Here is how I searched 9 crystals of space group R-3m for a minimum direct gap of 0.6 eV, to within 0.1 eV. Each candidate was calculated separately with SCAN+rVV10 in VASP 6.6.1. For each candidate, the mean nearest-neighbour distance is known from calculations done before:

| candidate | mean nearest-neighbour distance (Å) |
|---|---|
| AlAgS2 | 2.353 |
| YCuO2 | 1.926 |
| Pb2SeS | 2.998 |
| Sn2SeS3 | 2.598 |
| YAuO2 | 2.067 |
| YAgO2 | 2.099 |
| ZnCN2 | 1.459 |
| Bi2Te3 | 3.103 |
| MgCN2 | 1.462 |

Among crystals of space group R-3m, a larger mean nearest-neighbour distance has mostly gone with a smaller minimum direct gap in earlier results. I let that steer which candidate to try. I started with AlAgS2, whose minimum direct gap came out at 2.6 eV. The result exceeded the target, and a candidate with a larger mean nearest-neighbour distance was chosen, Bi2Te3 at 3.103 Å. This gave 0.3 eV. A straight line through the last two results puts the target at a mean nearest-neighbour distance of about 3.005 Å. Of the crystals left, Pb2SeS comes nearest (2.998 Å), and it gave 0.5 eV. So this is the crystal I was looking for, and I stopped after three runs.